Matching a set net spin moment per atom among films with (100) faces that contain oxygen

Target: a net spin moment per atom of 0.32 μB, within 0.02 μB, among 9 films with (100) faces that contain oxygen. Candidates are run one by one with PBEsol in SIESTA.

For each candidate, the density of states near the Fermi level from earlier calculations is as follows.

```
candidate      crystal structure                    film  DOS within 0.2 eV of the Fermi level (states/eV per atom)
CrO2(100)               P4_2/mnm                   4.4 Å                                                        0.3
VGeO4(100)                  Cmmm                   9.5 Å                                                        0.3
VO2(100)                  rutile                   9.1 Å                                                        0.4
Cr2SO3(100)                    –   9 Å, S at the surface                                                        0.4
Cr2SeO3(100)                   –  9 Å, Se at the surface                                                        0.4
BaFe2S2O(100)               Pmmn                   7.7 Å                                                        0.5
CoSb2O6(100)            P4_2/mnm                   9.3 Å                                                        0.3
TiVO4(100)                 I-4m2                   5.6 Å                                                        0.3
CaVO3(100)                     –   8 Å, O at the surface                                                        0.3
```

Earlier results show a pattern for films with (100) faces that contain oxygen. Those with a higher density of states near the Fermi level mostly also have a larger net spin moment per atom, which guides the next pick.

1. The search starts with TiVO4(100), which gives 0.13 μB.
2. Too low. Next comes VO2(100), with a higher density of states near the Fermi level of 0.4 states/eV per atom, giving 0.33 μB.

The result for VO2(100), 0.33 μB, is within tolerance. In all, two runs.